The aim is a crystal with a density of 3.8 g/cm³, within 0.1 g/cm³, chosen from 8 crystals of space group P-31m that contain sulfur. Candidates are calculated one by one with PBE in VASP.

For every candidate the mean atomic mass is known in advance, as the following table shows.

\begin{tabular}{lr}
\hline
candidate & mean atomic mass (u) \\
\hline
Mg3BeS & 23 \\
MgSn3S6 & 57 \\
V2MoS6 & 43 \\
Mg5NiS6 & 31 \\
PdPt2S6 & 77 \\
ZrHf2S6 & 71 \\
Zr2HfS6 & 61 \\
Be6S & 12 \\
\hline
\end{tabular}

Earlier results tell me that, for crystals of space group P-31m that contain sulfur, the density mostly follows the mean atomic mass. This guides which candidate I try next. The first candidate is V2MoS6. It gives 3.6 g/cm³. Since the value lies below the target, I choose a crystal with a higher mean atomic mass. This is MgSn3S6 (57 u), which gives 3.9 g/cm³. That is within the tolerance, so this is the crystal I was looking for.